For WSi2 (I4/mmm), the biaxial strain in the (110) plane is varied until the strain normal to the plane reaches −0.51 % within 0.10 %. Each run is an HSE06 calculation in the unnamed code. At present, the runs are limited to -3, -1.5, +1.5 and +3 %.

The search opens with a run at +3 %, which gives −1.01 %. It is known that a crystal that is stretched in a plane usually gets thinner across it. With the current value too low, the next setting is −1.5 %, and it gives 0.55 %. Following a straight line through the last two points, the target should be reached near +1.6 %. At +1.5 %, the closest available setting, the result is −0.53 %. That result is close enough to −0.51 %, and the search stops after three runs.